**Adjusting the uniaxial strain along x to obtain a target pressure for Hf (hcp)**

The aim was to find the uniaxial strain along x at which the pressure of Hf (hcp) reached 2.3 GPa within 0.1 GPa. This was determined from r2SCAN calculations in the unnamed plane-wave code. The grid of settings comprised -3, -2.5, -2 and -1.5 % only.

Starting at -1.5 %, we obtained 1.7 GPa.

The value obtained so far was too low. Since stretching a crystal lowers the pressure in it, the next run used -2.5 %, which gave 2.9 GPa.

The straight line through the previous two runs crossed the target at about -2.00 %. At -2 %, the setting nearest to this, the value was 2.3 GPa.

This lay close enough to the target of 2.3 GPa, and the search stopped after three runs.